The question is which pressure gives BaSrZr2O6 (Imm2) a mean nearest-neighbour distance of 2.138 Å, with a tolerance of 0.003 Å. Runs with r2SCAN in VASP settle it. The setting must come from the list 0, 4, 8 and 16 GPa, as these are the only values at which a run is possible.

We begin at 0 GPa and obtain 2.205 Å.

So far the value is too high. Given that pressure usually brings the atoms closer together, the search turns to 4 GPa, where the calculation yields 2.186 Å.

The last two runs, joined by a straight line, point to roughly 14.1 GPa. We choose 16 GPa, the nearest available setting, and find 2.140 Å.

With this value inside the tolerance, the search stops. It takes three runs in all.